For NaVMnF6 (P4_2nm), we look for the biaxial strain in the (001) plane that gives a mean nearest-neighbour distance of 1.999 Å within 0.001 Å. The mean nearest-neighbour distance is calculated with r2SCAN, using VASP. For this question, the set of allowed settings is fixed: -0.5, 0, +0.5 and +1 %.

The first run, at 0 %, gives 1.992 Å.

The next run uses +0.5 % and gives 1.996 Å. This choice follows from two facts: the value so far is too low, and stretching a crystal usually moves its atoms apart.

The linear estimate from the last two runs is about +0.88 %. At +1 %, the nearest available setting, the result is 1.999 Å.

The value is close enough to the target of 1.999 Å, so no further run is needed.